The task: find the strain along [001] under uniaxial stress at which Al3Ga3As5N (Pm) has a uniaxial stress of -3.4 GPa, give or take 0.3 GPa. Calculations with PET-MAD-S 1.6, run in UPET, will answer it. In this tutorial, the only settings we can run are -2.4, -1.2, +1.2 and +2.4 %.

Starting at +1.2 %, the result is 1.5 GPa. So far the value is too high. Since more stretching needs more tensile stress, the next setting should lie on the side this points to, so we try -1.2 %. It gives -1.6 GPa. A straight line through the last two runs reaches the target at about -2.6 %. The nearest available setting is -2.4 %, which gives -3.3 GPa. That is within the tolerance of the target, so the search is finished.